It was to be determined which of 12 crystals of space group Fm-3m that contain fluorine has a band gap of 8.9 eV within 0.3 eV. Candidates were calculated one after the other using GPAW at the PBE0@PBE level. The geometries used were obtained from a preceding relaxation with PBEsol.

The mean atomic mass, already known for each candidate, is listed in the following table.

| candidate | mean atomic mass (u) |
|---|---|
| K2SiF6 | 24 |
| NaSbF6 | 32 |
| Cs2GeF6 | 50 |
| K2MgZnF6 | 28 |
| Cs2SnF6 | 55 |
| Rb2SiF6 | 35 |
| NaPF6 | 21 |
| Cs3AlF6 | 54 |
| InTl2BiF6 | 85 |
| GaInTl2F6 | 71 |
| Cs2AgSbF6 | 61 |
| Cs2SiF6 | 45 |

The selection is guided by earlier results for crystals of space group Fm-3m that contain fluorine, in which a higher mean atomic mass mostly went with a smaller band gap. The calculations began with Cs2SiF6, whose band gap came out as 10.2 eV. Since the last result was too high, a candidate with a higher mean atomic mass was taken. For Cs3AlF6 (54 u), 9.6 eV was obtained. A linear estimate from the last two results placed the target at a mean atomic mass of about 64 u. The nearest candidate left was Cs2AgSbF6 (61 u), which gave 4.5 eV. Drawing a straight line through the previous two results pointed to a mean atomic mass of about 55 u. Among those left, Cs2SnF6 (55 u) was closest. Its result was 8.9 eV. This crystal is therefore the one that was sought, and the search is ended.